**Which strain along [100] under uniaxial stress gives GaInN2 (P-4m2) the wanted volume per atom**

The task was to set the strain along [100] under uniaxial stress so that GaInN2 (P-4m2) had a volume per atom of 13.818 Å³, within 0.010 Å³. Calculations with PBE+D3(BJ) in CP2K answered it. The answer had to come from runs at -2, -1, 0, +1 and +2 %. Those were the only settings allowed.

The search began at -1 %, which gave 13.638 Å³. So far the result was too low. It is known that stretching a crystal usually gives it more volume. That pointed to +1 % as the next setting. The run gave 13.762 Å³. Fitting a straight line to the last two points gave about +1.9 %. At +2 %, the nearest available setting, the value was 13.820 Å³. This was within the tolerance. The search stopped.

The table shows each run in turn, from the first to the last.

\begin{tabular}{lr}
\hline
strain (\%) & volume per atom (Å³) \\
\hline
-1 & 13.638 \\
1 & 13.762 \\
2 & 13.820 \\
\hline
\end{tabular}